Finding the share of Si replaced by Sn that gives SiGe (zinc blende) a set mean nearest-neighbour distance

Task: find the share of Si replaced by Sn at which the mean nearest-neighbour distance of SiGe (zinc blende) reaches 2.556 Å within 0.010 Å, using PBE calculations in CP2K 2026.2. The search is restricted to the settings 0, 25, 50, 75 and 100 %.

First, at 100 %, the result is 2.697 Å.

Since the first run, at an end setting, already gave a value that is too high, only one side is left. Next: 75 %, giving 2.559 Å. This is within the tolerance of the target, so the search ends.